The aim was a mean nearest-neighbour distance of 2.5444 Å for MoSi2 (I4/mmm), within 0.0040 Å, by adjusting the thickness of a film with (001) faces. All runs were PBEsol calculations in GPAW. We can run at 3.9, 7.8, 11.7 and 15.6 Å, but not at anything in between or beyond those.

At 15.6 Å, the starting point, the result was 2.5586 Å.

The first run used a setting at one end of the range, and its result was too high. That leaves only the settings on one side, so I tried 11.7 Å next, which gave 2.5453 Å. That falls within the tolerance, so no further runs were needed.